**Choice of the share of Cl replaced by Br for a given band gap of CsCdCl3 (cubic perovskite)**

This section finds the share of Cl replaced by Br that gives CsCdCl3 (cubic perovskite) a band gap of 0.67 eV. The tolerance is 0.03 eV. PBEsol calculations in CP2K 2026.2 are used. Runs are possible only at 0, 33.3, 66.7, 83.3 and 100 %.

At 100 %, the first run gives 0.61 eV. The first run was at an end of the available range, and the result came out too low. This leaves settings on one side only. The next choice is 83.3 %, which gives 0.69 eV.

This is within the tolerance, so the search ends. An interpolation between runs puts the exact value of 0.67 eV at about 87.5 %.